### Pressure as a control parameter for the change in volume per atom of ReMoS4 (P-6m2)

The aim was to identify the pressure at which ReMoS4 (P-6m2) has a change in volume per atom of -2.217 %, within 0.200 %. To this end, PBE+D3(BJ) calculations were carried out with VASP. The available settings are restricted to 0.5, 1, 1.5 and 2 GPa.

The search was started at 0.5 GPa, where -0.939 % was found.

The first run sat at the edge of the available settings and exceeded the target. The search therefore moved inward to 1 GPa, where the result was -1.781 %.

The last step went in the right direction but not far enough, so 1.5 GPa was tried next. It gave -2.551 %.

Although the target of -2.217 % is bracketed by the results for the neighbouring settings 1 GPa and 1.5 GPa, both deviate from it by more than the tolerance. The best agreement is found for 1.5 GPa, with -2.551 %. By linear interpolation, the target would be reached at roughly 1.28 GPa.

The following table collects every run described in this section, in the sequence in which it was carried out.

```
pressure (GPa)  change in volume (%)
0.5                           -0.939
1                             -1.781
1.5                           -2.551
```